The task is to find which of 12 films with (111) faces has a maximum atomic spin moment of 3.146 μB, within 0.100 μB. The maximum atomic spin moment is calculated for one candidate at a time with PBE in CP2K. Structures were taken from a prior relaxation with PBEsol.

Values of density of states near the Fermi level for each candidate, from earlier calculations, are listed below.

| candidate | crystal structure | film | DOS within 0.2 eV of the Fermi level (states/eV per atom) |
|---|---|---|---|
| Ti4V2Ni3(111) | – | 10 Å, V at the surface | 1.991 |
| GaNi3(111) | Cu3Au type | 4.1 Å | 1.163 |
| Fe3Pt(111) | – | 8 Å, Pt at the surface | 1.133 |
| MnNi3(111) | Cu3Au type | 4.0 Å | 1.030 |
| Fe3Ni2Pt3(111) | – | 8 Å, Pt at the surface | 0.774 |
| FeAg(111) | – | 9 Å, Fe at the surface | 1.236 |
| FeCo3(111) | Cu3Au type | 4.0 Å | 1.291 |
| Fe6AuPt(111) | – | 8 Å, Au at the surface | 1.086 |
| La2MnGa6(111) | – | 10 Å, Ga at the surface | 0.582 |
| Ni(111) | fcc | 8.0 Å | 1.642 |
| Fe3Ni2Mo3(111) | – | 8 Å, Mo at the surface | 1.155 |
| La2MnGa3Ge3(111) | – | 10 Å, Ge at the surface | 0.306 |

For films with (111) faces, earlier results indicate that a higher density of states near the Fermi level mostly goes with a smaller maximum atomic spin moment. The next candidate is chosen on this basis.

The first candidate is MnNi3(111). Its maximum atomic spin moment comes out as 3.921 μB.

Too high. Moving to a higher density of states near the Fermi level, the next run is FeCo3(111) (density of states near the Fermi level 1.291 states/eV per atom), with a result of 2.756 μB.

Fitting a straight line to the last two points, the target corresponds to a density of states near the Fermi level near 1.204 states/eV per atom. FeAg(111), at 1.236 states/eV per atom, is the nearest candidate left and yields 3.089 μB.

The target is reached with FeAg(111) (3.089 μB), after three runs.